# Controlling the mean nearest-neighbour distance of BeGeP2 (I-42d) through the strain along [001] under uniaxial stress

The question is at which strain along [001] under uniaxial stress the mean nearest-neighbour distance of BeGeP2 (I-42d) reaches 2.2306 Å, within 0.0010 Å. Calculations with PET-OMat-S in UPET provide the answer. Only the settings -3, -1.5, 0, +1.5 and +3 % can be examined, as the runs are restricted to these values.

The value obtained at +1.5 %, the starting point, is 2.2246 Å. Because stretching a crystal usually moves its atoms apart, a result that is too low points to the side of the range where +3 % lies, and the run at that setting gave 2.2311 Å. That result falls within the tolerance, which brought the search to an end.